The question is which of 14 crystals that contain lithium has a minimum direct gap of 7.5 eV, within 0.2 eV. I calculated candidates one at a time using G0W0@PBEsol in VASP. All structures come from an earlier relaxation with PBE. The table below lists the mean atomic mass of each candidate, which was already known.

```
candidate             mean atomic mass (u)
LiCl (CsCl type)                      21.2
Li2Te (antifluorite)                  47.2
Li2TaSbO6 (P4/m)                      41.3
Li2WGeO6 (R-3)                        36.6
Na3LiCl4 (P-43m)                      27.2
BaLiAs (P-6m2)                        73.1
Li2TaNbO6 (P4mm)                      38.4
CsLiSO (P3m1)                         47.0
Li2O (antifluorite)                   10.0
RbLiSO (P3m1)                         35.1
Li2HfWO6 (R3)                         47.2
LiAlO2 (R3m)                          16.5
Li3PS4 (I-42m)                        22.5
Ca2Li2SbAs (P4mm)                     48.5
```

For crystals that contain lithium, earlier results point to a pattern: a higher mean atomic mass usually comes with a smaller minimum direct gap. That is what I went by here.

I started with LiAlO2, which gives 7.9 eV.

To bring the value down I chose LiCl, with a higher mean atomic mass (21.2 u). It gives 7.4 eV.

That is close enough to 7.5 eV, so the search ends with this crystal.